## Screening of crystals that contain silver for a given longitudinal speed of sound

The question is which of 11 crystals that contain silver has a longitudinal speed of sound of 3.798 km/s, within 0.070 km/s. The longitudinal speed of sound is calculated for one candidate at a time with r2SCAN in VASP 6.6.1. Earlier calculations provide the mean nearest-neighbour distance for every candidate. These values are given in the following table.

| candidate | mean nearest-neighbour distance (Å) |
|---|---|
| LuAg (CsCl type) | 3.0561 |
| AlCdAgHgTe4 (I-4) | 2.7086 |
| Al2AgAsSe2 (I-4m2) | 2.4656 |
| CdCuAgSiSe4 (I-4) | 2.4039 |
| Ag3Pt (Cu3Au type) | 2.8671 |
| Ag6AsPSe8 (Pm) | 2.4122 |
| AlAgTe2 (I-42d) | 2.6746 |
| Ba2AgSbO6 (I4/m) | 2.1570 |
| AlGa2Ag3S6 (P31m) | 2.4190 |
| AlAgS2 (P3m1) | 2.4087 |
| GaAgSe2 (P-4m2) | 2.4883 |

Among crystals that contain silver, earlier results indicate that a larger mean nearest-neighbour distance mostly goes with a lower longitudinal speed of sound. The search uses this as a guide.

The first crystal taken up is Ba2AgSbO6, and its longitudinal speed of sound is found to be 5.017 km/s.

The result lies above the target. Moving to a larger mean nearest-neighbour distance, the next candidate is GaAgSe2 (2.4883 Å), which gives 3.845 km/s.

This crystal is therefore the one sought, and the search ends here.